At which biaxial strain in the (001) plane does the volume per atom of BaCaSb4 (Pm) reach 33.056 Å³, within 0.040 Å³? We answer this with calculations using PBE in VASP 6.6.1. Runs are available at -0.8, 0, +0.8 and +1.6 % and at no other settings.

We start at 0 % and get 32.808 Å³. The value so far is too low. We know that stretching a crystal usually gives it more volume, so the next setting to try is +1.6 %. It gives 33.325 Å³. The straight line through our last two points crosses the target near +0.77 %. Running at +0.8 %, the closest setting, gives 33.077 Å³. That result is close enough to 33.056 Å³, and we can stop.